For SnC (P6_3mc), runs with PBEsol in VASP 6.6.1 were used to locate the strain along [1-100] under uniaxial stress that gives a mean nearest-neighbour distance of 2.1634 Å ± 0.0010 Å. Results exist for the settings -2.4, -1.6, -0.8 and 0 % only. Intermediate settings were not computed.

The run at 0 %, the first of the series, gives 2.1774 Å. As stretching a crystal usually moves its atoms apart, and the value obtained so far was too high, the search continued with -1.6 %. The result was 2.1639 Å. This is within the tolerance, and the search ends here.